Calculations with r2SCAN in the unnamed code are carried out at several values of the thickness of a film with (11-20) faces until the electron affinity of HgSnCO (R3m) lies within 0.04 eV of 4.65 eV. All structures used here had first been relaxed with PBE. Calculations are available at the following settings only: 3.6, 7.2, 10.9 and 14.5 Å.

The initial run is made at 14.5 Å and gives 5.12 eV. At the extreme setting used first, the value was too high. This leaves only the settings on one side to be tried. The run at 7.2 Å gives 4.65 eV. This falls within the tolerance of the target, so the search ends.